We want the pressure at which the minimum direct gap of AlGa3O6 (Cm) comes to 4.396 eV, give or take 0.020 eV, and we are finding it with HSE06@PBE in GPAW. Before these calculations, we relaxed all structures with PBE. Only 0, 2, 4 and 8 GPa are open to us as settings for the runs.

We started at 0 GPa and got 4.282 eV. A value that is too low from the very end of the range narrows things down to one side. Our next run therefore used 4 GPa, and it returned 4.508 eV. The linear estimate from the two most recent runs is about 2.0 GPa, so we went to the nearest available setting, 2 GPa. That gives 4.398 eV. We are now within the tolerance of the target, so no further runs are needed. In total the search took three runs.

For reference, the full set of runs follows in the order they were carried out.

\begin{tabular}{lr}
\hline
pressure (GPa) & minimum direct gap (eV) \\
\hline
0 & 4.282 \\
4 & 4.508 \\
2 & 4.398 \\
\hline
\end{tabular}